### Finding the strain along [001] under uniaxial stress that gives TiRh (P4/mmm) a chosen volume per atom

For TiRh (P4/mmm), we search for the strain along [001] under uniaxial stress that gives a volume per atom of 14.043 Å³ within 0.008 Å³. The calculations use LDA in Quantum ESPRESSO. The available settings are -3, -1.5, 0, +1.5 and +3 %, and no others.

At 0 %, the first run yields 14.081 Å³. So far the result is too high, and stretching a crystal usually gives it more volume. The search therefore continues with -3 % and obtains 14.018 Å³. A linear estimate from the last two runs places the target near -1.8 %. We run at -1.5 %, the closest setting available, and obtain 14.039 Å³. The result meets the target within the tolerance, and the search stops after three runs.

The following table summarises all of these runs in the sequence in which they are carried out.

```
strain (%)  volume per atom (Å³)
0                         14.081
-3                        14.018
-1.5                      14.039
```